Exercise: which of 13 crystals of 5 elements has a volume per atom of 19.9 Å³, within 0.8 Å³? The volume per atom is calculated one candidate at a time with r2SCAN in VASP 6.6.1.

The candidates and their known mean atomic masses:

```
candidate              mean atomic mass (u)
Mg5Cd6HgTe6S6 (P31m)                   81.4
AlIn5SbAs3P2 (Cm)                      84.1
ZnBeGeSnP4 (Ama2)                      48.7
YScTaNbO8 (P2)                         44.6
Cu4Hg2GeSnS8 (Amm2)                    68.9
Ba2Ca2BiAsS (I4mm)                     95.8
SrEuZrHfO6 (F-43m)                     60.5
Sr2CaMgC4O12 (Pm)                      24.0
BaSrScNbO6 (R3)                        45.9
Mg3Sc2Al3InO12 (Cm)                    26.2
Cs3RbLi2In2Br12 (R3m)                  84.3
HfIn4Si2GeO14 (Cm)                     45.0
AlGa3In2Sb3As3 (Cm)                    88.0
```

In earlier results for crystals of 5 elements, crystals with a higher mean atomic mass mostly have a larger volume per atom. This rule, which applies to crystals of 5 elements, directs the search. Start with YScTaNbO8. The result is 12.2 Å³. The result falls short of the target. We therefore choose Cu4Hg2GeSnS8, whose mean atomic mass is higher (68.9 u), and obtain 20.6 Å³. The result meets the target of 19.9 Å³, so this is the crystal that was looked for.